For AlInO3 (Cc), the strain along [010] under uniaxial stress was sought at which the minimum direct gap equals 4.914 eV, within 0.004 eV. The answer was obtained from GLLB-SC calculations in GPAW 26.7.0. The crystal structures had been relaxed with PBE before these calculations were made. The answer has to be looked for among -1.5, 0, +1.5 and +3 %, since runs are possible at these settings only.

First, a run at -1.5 % was made, giving 4.957 eV.

Since the first run already used an extreme setting and its value came out too high, the search could only continue in one direction. The next run was made at +1.5 %, which gave 4.913 eV. This agrees with the target of 4.914 eV within the tolerance. In total, two runs were made.